# Finding the biaxial strain in its plane that gives Sb2Te3 (single layer) a target electron affinity

The aim of this search is to find the biaxial strain in its plane at which the electron affinity of Sb2Te3 (single layer) reaches 4.996 eV, within 0.090 eV. Each run is a PBEsol+D3(BJ) calculation in PySCF. Before these calculations, the structures had been relaxed with a different method, PBEsol. No run can be made at settings other than 0, +1.5, +3 and +6 %.

The starting point is 0 %, and the result there is 4.283 eV. Because the first run was made at an extreme setting and came out too low, every remaining choice lies on one side of it. The workflow therefore moves to +3 %, and this run returns 4.790 eV. Since the result moved toward the target but fell short, the next setting is +6 %, further in the same direction. It gives 5.239 eV. The search ends without a setting inside the tolerance. Between +3 % and +6 %, two adjacent settings, the result passes through 4.996 eV, yet neither run is close enough. The nearer one is +3 %, giving 4.790 eV, and a linear estimate puts the target at roughly +4.4 %.